**Screening crystals of space group I4mm for density**

The search looks among 10 crystals of space group I4mm for one with a density of 7.86 g/cm³, within 0.10 g/cm³. Candidates are calculated one by one with PBE in the unnamed plane-wave code.

The mean atomic mass is already known for each candidate:

```
candidate      mean atomic mass (u)
Ca4BiPO                       59.47
VWO5                          44.97
MoSiGe                        65.55
Ga4Bi3Sb                     128.45
Ca4BiAsO                      65.74
NbMoO5                        38.41
AlIn2SbP2                     73.39
Ca4BiSbO                      72.44
BaSrMoO4                      54.99
Zr2Hf2Si4Se3S                 76.73
```

Earlier results for crystals of space group I4mm show that those with a higher mean atomic mass mostly have a higher density. This trend guided the choice of candidates.

The first candidate is VWO5, with a density of 4.44 g/cm³. Too low, so the search moves to a higher mean atomic mass. Zr2Hf2Si4Se3S, with 76.73 u, gives 6.90 g/cm³. Since the value is below the target, Ga4Bi3Sb is chosen for its higher mean atomic mass of 128.45 u. Its result is 7.85 g/cm³. This crystal meets the target of 7.86 g/cm³, so the search stops here.